**SrTiO3 (cubic perovskite): finding the strain along [110] under uniaxial stress that gives the wanted uniaxial stress**

We want the uniaxial stress of SrTiO3 (cubic perovskite) to be −5.04 GPa, give or take 0.50 GPa. The setting we change is the strain along [110] under uniaxial stress. Each run is a rigid-ion Morse calculation in LAMMPS. The calculations can be done at -2, -1, +1 and +2 %. No other settings are available.

We start at +2 %. The result is 4.80 GPa. With the value too high, we look to what we know: more stretching needs more tensile stress. This points to +1 %, which gives 2.47 GPa. From the last two runs, a linear estimate puts the target at about −2.2 %. We take −2 %, the closest available. It gives −5.39 GPa. That falls within the tolerance. We are done after three runs.